## Finding the biaxial strain in the (001) plane that gives HfO2 (P4_2/nmc) the wanted maximum zone-centre phonon frequency without LO shift

At which biaxial strain in the (001) plane does the maximum zone-centre phonon frequency without LO shift of HfO2 (P4_2/nmc) reach 685.12 cm⁻¹, within 0.80 cm⁻¹? I ran LDA calculations in VASP to find out. For this check, the available settings are 0, +0.75, +1.5 and +2.25 %, so the answer has to come from one of those.

Starting at +0.75 % gives 678.60 cm⁻¹. That's too low, and one run doesn't show which way to go, so the next is at +2.25 %. It gives 669.33 cm⁻¹. A linear estimate gives about −0.31 %. The closest available setting is 0 %, with 685.63 cm⁻¹. Good enough. The search ends here, after three runs in total.